## Selection among zinc-doped crystals by substitution energy

Which of 11 zinc-doped crystals has a substitution energy of 1.12 eV within 0.10 eV? Candidates are calculated one at a time with PET-OMat-S in UPET.

For each candidate, change in volume per atom is already available from earlier calculations:

| candidate | crystal structure | defect | change in volume (%) |
|---|---|---|---|
| InSb | Cmcm | Zn-doped, cell of 24 atoms | −1.3 |
| TiNbAl6 | C2/m | Zn-doped, cell of 24 atoms | −0.2 |
| AlFeCo2 | Heusler | Zn-doped, cell of 32 atoms | −0.1 |
| AlGaIn2Sb4 | R3m | Zn-doped, cell of 32 atoms | −0.4 |
| MgGeO3 | R-3 | Zn-doped, cell of 40 atoms | 0.3 |
| ScAl2GaN4 | P3m1 | Zn-doped, cell of 32 atoms | 1.0 |
| AlIn2Sb2As | P3m1 | Zn-doped, cell of 24 atoms | −2.2 |
| Sc3In2N5 | C2/m | Zn-doped, cell of 30 atoms | −1.2 |
| Nb3Sn | Pm-3n | Zn-doped, cell of 32 atoms | −1.0 |
| LiNbO3 | R-3 | Zn-doped, cell of 40 atoms | −1.2 |
| Ti2Ga | P6_3/mmc | Zn-doped, cell of 36 atoms | 0.0 |

For zinc-doped crystals, earlier results show that those with a larger change in volume per atom mostly have a higher substitution energy. The next candidate is chosen on this basis. Zn-doped MgGeO3 is calculated first. Its substitution energy is 2.84 eV. Since the value exceeds the target, Zn-doped Nb3Sn is chosen next for its smaller change in volume per atom of −1.0 %. Result: 1.07 eV. The target of 1.12 eV is met by this crystal, and the search stops here.